At which biaxial strain in the (0001) plane does the band gap of LuYO3 (P3m1) come to 4.088 eV, within 0.007 eV? We answered this with PBE calculations in VASP. Only -3, -2, -1 and 0 % are available as settings for the runs.

Starting at 0 %, we obtain 4.001 eV.

An extreme setting was tried first. It gave a value that was too low, which left settings on one side only. The second run, with -1 %, gave 4.040 eV.

From a straight line through the last two results, the target lies at about -2.2 %. At -2 %, the closest setting, the value is 4.085 eV.

The target was 4.088 eV, and this result is within the tolerance. The search ended after three runs.